We look for the biaxial strain in the (10-10) plane that brings the band gap of AlInS3 (P6_3/mmc) to 2.199 eV (tolerance 0.009 eV), using HSE06@PBE in GPAW. A prior relaxation with PBEsol supplies the structures used here. Runs are possible only at -2, -1, 0, +1 and +2 %.

At 0 %, the first result is 2.161 eV.

The value lies below the target, and a single point gives no direction. We therefore try −1 % and get 2.198 eV.

The result is close enough to the target of 2.199 eV. The search stops here.